Calculations with PBE in VASP 6.6.1 were used to find at which biaxial strain in the (100) plane the density of Al4Ga3As6P (Cm) came to 4.020 g/cm³, within 0.010 g/cm³. Only the settings -2, -1, 0, +1 and +2 % were open to calculation.

The run at 0 % came first and gave 4.077 g/cm³. It was known that stretching a crystal usually lowers its density. As the value was too high, +1 % was chosen next, and it gave 4.016 g/cm³. The target was reached at +1 %, where the result was 4.016 g/cm³. In total, two runs were made. Interpolation between the runs placed the exact value of 4.020 g/cm³ at roughly +0.93 %.